At which strain along [010] under uniaxial stress does the mean nearest-neighbour distance of TaW12Mo (P-1) reach 2.721 Å, within 0.001 Å? We answer this with EAM calculations in LAMMPS. We can only run the calculations at 0, +1, +2 and +3 %.

We start at +1 % and get 2.730 Å. Since the value is too high and one run cannot tell the direction, we also run at +3 %. The result is 2.721 Å. That is within the tolerance, and the search ends after two runs.